The aim is to find the share of Ge replaced by Si at which the volume per atom of NiPd3Pt2Ge3 (Pm) reaches 13.8 Å³, within 0.1 Å³. This is determined with r2SCAN calculations in VASP. Runs are available at 0, 33.3, 66.7 and 100 % and at no intermediate or further settings.

A first run at 66.7 % results in 14.1 Å³.
The result is too high. A second run at 33.3 % is needed to see the direction of the change and gives 14.4 Å³.
Going the other way, to 100 %, gives 13.8 Å³, because the previous step moved away from the target.
This is sufficiently close to the target of 13.8 Å³, so the search ends after three runs.